At which biaxial strain in its plane does the electron affinity of MgCl2 (single layer) come to 2.118 eV, within 0.007 eV? Calculations with PBEsol in VASP 6.6.1 answer this. No values are stored for settings other than -0.5, 0, +0.5 and +1 %.

The search opens with a run at 0 %, which gives 2.167 eV.

The value is above the target. With only one run, the direction is not yet known, so +1 % is tried next and gives 2.259 eV.

Drawing a straight line through the last two results puts the target near -0.53 %. The closest setting on offer, -0.5 %, gives 2.119 eV.

That result is close enough to 2.118 eV, and the search stops after three runs.